We seek a crystal with an electron affinity of 2.232 eV, within 0.100 eV, among 13 films with (110) faces. Each candidate is calculated in turn with PBE, using GPAW. For each candidate, earlier calculations provide the mean nearest-neighbour distance. They are summarised below.

```
candidate     crystal structure                   film  mean nearest-neighbour distance (Å)
HfSiTe4(110)             Cmc2_1                 11.4 Å                               2.6875
SiGeO4(110)              C222_1                 10.1 Å                               1.6782
NaI(110)              rock salt                 11.3 Å                               3.1697
Ga2AsN(110)                   –  8 Å, N at the surface                               2.1323
HgTe(110)           zinc blende                  4.7 Å                               2.7891
GaAs(110)           zinc blende                 14.2 Å                               2.4847
MgSiAs2(110)              I-42d                 10.5 Å                               2.4137
BN(110)             zinc blende                  3.8 Å                               1.4876
KI(110)               CsCl type                 15.4 Å                               3.7099
LiGaS2(110)               I-42d                  6.0 Å                               2.2797
CdS(110)            zinc blende                  6.3 Å                               2.5021
K6BrCl5(110)               P2/m                  3.9 Å                               2.9111
AlAs(110)           zinc blende                  8.1 Å                               2.4583
```

In films with (110) faces, the electron affinity and the mean nearest-neighbour distance have mostly varied in opposite directions in earlier results. The search relies on this tendency when choosing candidates.

First, HgTe(110) is examined. Its electron affinity is 3.801 eV.

This result is too high. A crystal with a larger mean nearest-neighbour distance is taken next. This is KI(110), with a mean nearest-neighbour distance of 3.7099 Å, and it gives 1.984 eV.

This result is too low. A crystal with a smaller mean nearest-neighbour distance is taken next. This is NaI(110), with a mean nearest-neighbour distance of 3.1697 Å, and it gives 2.469 eV.

The search ends without a match. The results so far and the rule that guided the search put the mean nearest-neighbour distance of the wanted crystal between 3.1697 Å and 3.7099 Å. None of the untried candidates falls in that range. The closest result was that of NaI(110), at 2.469 eV.